For AlNi (CsCl type), the pressure is varied until the calculated Fermi velocity equals 7.460 ×10⁵ m/s within 0.008 ×10⁵ m/s. All runs use PBEsol in Quantum ESPRESSO 7.5. Only the following settings can be evaluated: 0, 2.5, 5 and 7.5 GPa.

The starting point is 7.5 GPa. The result there is 7.511 ×10⁵ m/s.

The first run used the setting at one end of the available range, and its result was too high. Only settings on one side therefore remain, and the next run uses 5 GPa. It gives 7.463 ×10⁵ m/s.

The result is close enough to the target, and the search stops after two runs.